## A target bulk modulus among crystals of space group P4/mmm that contain tungsten

Here the question is which of 12 crystals of space group P4/mmm that contain tungsten has a bulk modulus of 286 GPa, within 4 GPa. To answer it, I calculate the bulk modulus with PBEsol in GPAW 26.7.0, one crystal at a time. The following table lists the formation energy for every candidate, as known from earlier calculations.

| candidate | formation energy (eV/atom) |
|---|---|
| TaWSi2Ge2 | -0.315 |
| Ta2PtW | -0.270 |
| WMoSi2Ge2 | -0.322 |
| Al2PtW | -0.406 |
| Ta2IrW | -0.302 |
| AlCo2W | -0.319 |
| NiW | 0.047 |
| PtWMo2 | -0.078 |
| CoWSi2Ge2 | -0.130 |
| TaWC2 | -0.237 |
| WTeO6 | -1.486 |
| Ta2RuW | -0.266 |

Among crystals of space group P4/mmm that contain tungsten, a higher formation energy mostly goes with a higher bulk modulus, as earlier results show. This tells me which candidate to try.

For WTeO6, the first crystal I calculate, the result is 221 GPa. To bring the value up, I go to a crystal with a higher formation energy: Al2PtW (-0.406 eV/atom). It gives 203 GPa. The result for Al2PtW moved away from the target, against the rule of thumb, so the formation energy is not all that counts. I carry on with the search. Since the value is too low, I choose a crystal with a higher formation energy, namely NiW at 0.047 eV/atom. Its result is 286 GPa. This is the crystal I was looking for, so the search ends here.